Finding the strain along [11-20] under uniaxial stress at which Al2AsP (R3m) reaches a target volume per atom

In this section I look for the strain along [11-20] under uniaxial stress that brings the volume per atom of Al2AsP (R3m) to 21.468 Å³, within 0.010 Å³, with calculations done in SevenNet at the SevenNet-l3i5+D3(BJ) level. Only the settings -1.5, -0.75, 0, +0.75 and +1.5 % were available for the runs.

Starting at 0 %, the calculation returns 21.352 Å³. It is known that stretching a crystal usually gives it more volume. As the current value was too low, this pointed towards +0.75 %, and that run returned 21.409 Å³. A linear estimate from the last two runs puts the target near +1.53 %, so I chose the nearest available setting, +1.5 %, where the result is 21.465 Å³. This is close enough to the target of 21.468 Å³, so the search ended after three runs.